## Which of the crystals of four elements has the wanted elastic constant C11

From 11 crystals of four elements, find one with an elastic constant C11 of 233.56 GPa, to within 6.00 GPa. Candidates are calculated singly with SevenNet-l3i5 in SevenNet 0.13.0. From earlier calculations, the candidates have the volumes per atom shown in the table.

```
candidate	structure	volume per atom (Å³)
Ti2RuBiO6	R3	11.665
AlCuIrRu	P4mm	13.539
NbSnPb2O6	P4/mmm	14.034
TiPbTeO2	P4/mmm	19.095
La2SnPbO6	R-3	16.604
Al2InAsP2	P3m1	23.370
YScAlN3	P3m1	11.571
Ba2TiNbO6	Fm-3m	13.745
Mn4Hg2TeSe5	P3m1	28.504
Mn3Ni3GeP2	P-6	11.866
LiBeCuIr	F-43m	11.008
```

Among crystals of four elements, a larger volume per atom has mostly gone with a lower elastic constant C11 in earlier results, so the search uses this as a guide. First comes Mn4Hg2TeSe5. Its elastic constant C11 is 59.91 GPa. That is too low, so a crystal with a smaller volume per atom comes next: NbSnPb2O6, with a volume per atom of 14.034 Å³. It gives 211.61 GPa. From the last two results, a linear estimate points to a volume per atom of about 11.940 Å³. Of the remaining crystals, Mn3Ni3GeP2, at 11.866 Å³, is nearest. It gives 239.26 GPa. Here the crystal meets the target of 233.56 GPa, and no further candidates need checking.